For Al (fcc), the pressure giving a mean nearest-neighbour distance of 2.80 Å within 0.01 Å is located with EAM calculations in LAMMPS. The settings available for runs are limited to 0, 3, 6, 9 and 12 GPa.

A first run is made at 0 GPa, giving 2.86 Å. It is known that pressure usually brings the atoms closer together. With the current value too high, 3 GPa was therefore chosen next, and 2.83 Å was obtained.

A linear estimate from the last two runs puts the target near 6.0 GPa. At 6 GPa, the closest setting available, 2.80 Å is obtained. Since the target is reached within the tolerance, the search is complete.